The target is a volume per atom of 11.050 Å³ for Co (hcp), with a tolerance of 0.030 Å³. The setting to be varied is the biaxial strain in the (0001) plane. All runs use PET-OMat-S in UPET. Runs are possible at -1.6, -0.8, 0, +0.8 and +1.6 %, and at no other setting.

We begin at -1.6 %. The result is 10.464 Å³.
The current value is too low. We recall that stretching a crystal usually gives it more volume. This points to 0 % as the next setting, and the calculation gives 10.788 Å³.
On a linear estimate, the target lies at about +1.29 %. The nearest setting we can use is +1.6 %. There the value is 11.046 Å³.
The result is close enough to 11.050 Å³. The search is complete after three runs.